This search looks for the biaxial strain in the (110) plane at which the maximum zone-centre phonon frequency without LO shift of SiGe (zinc blende) comes to 396.7 cm⁻¹, within 1.0 cm⁻¹. Each run uses PET-OMAD-S in UPET 0.3.1. Only the values -1.2, 0, +1.2 and +2.4 % can be sampled in the calculations.

The first run, at 0 %, gives 402.8 cm⁻¹. This is too high. One run does not show which way to go, so a second run is made at -1.2 %. It gives 412.9 cm⁻¹.

The last two runs, joined by a straight line, point to about +0.7 %. At +1.2 %, the nearest available setting, the result is 397.2 cm⁻¹. This is within the tolerance of the target. The search ends here.

The runs are collected in the table that follows, in the order they were carried out.

| strain (%) | max. phonon at Γ, no LO shift (cm⁻¹) |
|---|---|
| 0 | 402.8 |
| -1.2 | 412.9 |
| 1.2 | 397.2 |